Calculations with SevenNet-l3i5+D3(BJ) in SevenNet show at which share of Mg replaced by Sb the distance to the site's neighbours of MgTe (zinc blende) comes to 2.995 Å, within 0.006 Å. We can compute results at 0, 3.7, 6.25 and 12.5 %, and at no other setting.

First, a run at 3.7 %. It gives 2.979 Å. The result falls short of the target. We need a second point to find the direction. At 0 % we get 2.776 Å. The value moved away from the target. We try the other direction, at 6.25 %. It yields 2.993 Å. The value falls within the tolerance. The search took three runs in all.